At which share of Ca replaced by Mg does the transverse speed of sound of CaS (rock salt) equal 4.52 km/s, within 0.03 km/s? Calculations with PBEsol in Quantum ESPRESSO settle it. The search is limited to 0, 25, 50, 75 and 100 %. Runs cannot be made at any other setting.

The opening run uses 50 %. It yields 4.15 km/s.

That is too low. The direction is not yet known. A second run goes at 75 %. It gives 4.30 km/s.

The last step went the right way. It did not go far enough. The next run is at 100 %. It gives 4.52 km/s.

The result meets the target of 4.52 km/s within the tolerance. The search stops after three runs.